Among 12 crystals of two elements, one with a density of 3.0 g/cm³ within 0.4 g/cm³ is the goal. We compute the density candidate by candidate with rev-vdW-DF2 in CP2K. Each candidate's mean atomic mass is known in advance, as the following table shows.

```
candidate     structure  mean atomic mass (u)
Li3Sb             Fm-3m                 35.65
BaSe3            P4/mbm                 93.56
HfRh3        Cu3Au type                121.81
WGe2             I4/mmm                109.70
V2O5               Cmcm                 25.98
IrPb          NiAs type                199.71
ZrS2          CdI2 type                 51.78
Al2Cu      antifluorite                 39.17
PbS            P6_3/mmc                119.63
CdS           rock salt                 72.23
LaPd3        Cu3Au type                114.54
VC             P6_3/mmc                 31.48
```

Earlier results indicate that, within crystals of two elements, the density is mostly higher where the mean atomic mass is higher. This trend guides the selection.

First in line is ZrS2, with a calculated density of 3.8 g/cm³.

The value lies above the target, and Al2Cu, with a lower mean atomic mass of 39.17 u, comes next. The calculation yields 4.0 g/cm³.

The result for Al2Cu runs against the rule of thumb and moves away from the target. Since the mean atomic mass is not the whole story, the search carries on. To bring the result down, the next candidate is V2O5, whose mean atomic mass of 25.98 u is lower. It gives 3.0 g/cm³.

This crystal fits the target of 3.0 g/cm³, and the search concludes after three runs in total.